## The biaxial strain in the (0001) plane required for a target volume per atom of Al3Co4Si (R3)

The volume per atom of Al3Co4Si (R3) should reach 11.927 Å³, within 0.020 Å³. The biaxial strain in the (0001) plane needed for this is found from PBE calculations in VASP. Calculations are available only at the following settings: -0.8, 0, +0.8 and +1.6 %.

Starting at 0 %, the value comes out as 11.799 Å³. The result is too low, and because stretching a crystal usually gives it more volume, the next setting is +0.8 %. It yields 11.928 Å³. The result meets the target of 11.927 Å³ within the tolerance, so no further run is needed. The search took two runs. Exactly 11.927 Å³ would follow at about +0.794 %, by interpolation between the runs.